Calculations with PBEsol in GPAW serve to determine the pressure at which Zn3HgS4 (Pm) reaches a lattice parameter a of 6.30 Å, within 0.01 Å. Calculations can be carried out only at the following settings: 0, 1.5, 3, 4.5 and 6 GPa.

Starting at 0 GPa, the result is 6.37 Å. It is known that pressure usually shortens the lattice parameters. With the current value too high, the search moves to 1.5 GPa, and the run returns 6.33 Å.

From a linear estimate through the last two runs, the target lies near 2.6 GPa. The run at 3 GPa, the closest available, gives 6.30 Å. Here the result falls within the tolerance, which concludes the search.